Finding the biaxial strain in the (001) plane at which Cd6TeSe2S3 (Cm) reaches a set density

The task is to find the biaxial strain in the (001) plane at which Cd6TeSe2S3 (Cm) has a density of 5.306 g/cm³, to within 0.007 g/cm³. I use Stillinger-Weber in LAMMPS for the runs. Only the following settings can be used for a run: -1, -0.5, 0, +0.5 and +1 %.

The first run, at 0 %, gives 5.380 g/cm³.

So far the result has been too high. Stretching a crystal usually lowers its density, which is why I chose +1 % for the next run. The result was 5.311 g/cm³. This result is close enough to the target of 5.306 g/cm³, and I end the search after two runs.